Dependence of the lattice parameter a of ZnGeO3 (Ibam) on share of Ge replaced by Sn

Calculations with rigid-ion Morse in LAMMPS are used to find the share of Ge replaced by Sn that gives ZnGeO3 (Ibam) a lattice parameter a of 9.89 Å, with a tolerance of 0.02 Å. Runs are available at 0, 25, 50 and 75 % and at no intermediate or further settings.

At 25 %, the first calculation gives 10.05 Å. Too high a value was obtained. With only one run the direction is unknown, so a second one is done at 50 %. It gives 10.16 Å. The value moved away from the target. The next run is therefore at 0 %, on the opposite side, and gives 9.90 Å. This is sufficiently close to the target of 9.89 Å, so the search ends after three runs.